**Finding one of the crystals that contain zinc with the wanted elastic constant C11**

We set out to find which of 10 crystals that contain zinc has an elastic constant C11 of 115 GPa, within 2 GPa, calculating the elastic constant C11 with PET-MAD-S 1.6 in UPET for one candidate at a time.

Earlier calculations have already given the volume per atom for every candidate, and these values are collected in the following table.

| candidate | structure | volume per atom (Å³) |
|---|---|---|
| ZnHgSe2 | P3m1 | 26.13 |
| ZnHgS2 | P4/mmm | 18.82 |
| Zn5Cd2S7 | R3m | 21.14 |
| CsZnBi | P4/nmm | 35.85 |
| MgZn3Bi2S | P4/mmm | 25.49 |
| Hf2ZnPd | Heusler | 17.79 |
| Zn2TeSe | R-3m | 21.06 |
| ZnSiN2 | R-3m | 8.50 |
| Zn8Se3S5 | P3m1 | 20.75 |
| ZnSnSe2 | R-3m | 22.67 |

Within crystals that contain zinc, earlier results show the volume per atom and the elastic constant C11 moving in opposite directions for the most part, with a larger volume per atom mostly meaning a lower elastic constant C11, and this informed the order of the search.

Our starting point was ZnHgS2, for which the calculation gave 128 GPa. That was higher than wanted, so the search continued with Zn8Se3S5, which has a larger volume per atom at 20.75 Å³. Its result was 115 GPa. This is the crystal that was sought, so the search ended here after two runs.